**Which of the crystals that contain aluminium has the formation energy we want**

To find, among 14 crystals that contain aluminium, the one with a formation energy of −3.29 eV/atom, within 0.10 eV/atom, I calculated the candidates one by one using PBE in VASP 6.6.1.

Each candidate's volume per atom was already available from earlier calculations, and the table below lists them.

```
candidate     structure  volume per atom (Å³)
AlCuGeAs2          Pmmm                 20.36
Sr3AlCo8       P6_3/mmc                 16.66
LaLuAl2O6         I-42m                 10.59
BaTiAl2O6          Imm2                 11.10
MgAl              Fd-3m                 19.47
Al5Cu              R-3c                 15.77
Y2Sc2AlN5           R3m                 12.19
Al2RhIr          P4/mmm                 13.62
LiZr2AlO6          Pmm2                 13.18
Al2In2SbAsP2       Pmm2                 26.34
AlGa2Sb3           P3m1                 30.09
Al2CuMo2           I4mm                 14.68
ScAlIn2N4          P4mm                 11.71
Al8Ag2PtRu           C2                 16.75
```

In earlier results for crystals that contain aluminium, the ones with a larger volume per atom mostly have a higher formation energy too, so I picked candidates with that in mind. The search began with MgAl, at 0.03 eV/atom. To bring the value down, the next candidate needed a smaller volume per atom, so I took BaTiAl2O6 (11.10 Å³), which gave −2.75 eV/atom. That is too high, so next I took a crystal with a smaller volume per atom: LaLuAl2O6, whose volume per atom is 10.59 Å³. It gave −3.28 eV/atom. That makes this crystal the one being looked for, and the search stops here.